Which share of Sr replaced by Pb brings the lattice parameter a of BaSr3HF7 (Amm2) to 4.19 Å? We accept results within 0.01 Å. Each run is done with GPAW at the PBEsol level. Runs are only possible at 0, 33.3, 66.7 and 100 %.

At 0 %, the first calculation gives 4.14 Å.

Run one sat at the edge of the available settings. The value it gave was too low. So the search can only move one way from here. Next up is 66.7 %, which gives 4.23 Å.

Drawing a straight line through the last two results gives about 37 %. The next run is at 33.3 %, the nearest option. The result is 4.19 Å.

That is within the tolerance of the target. The search ends here.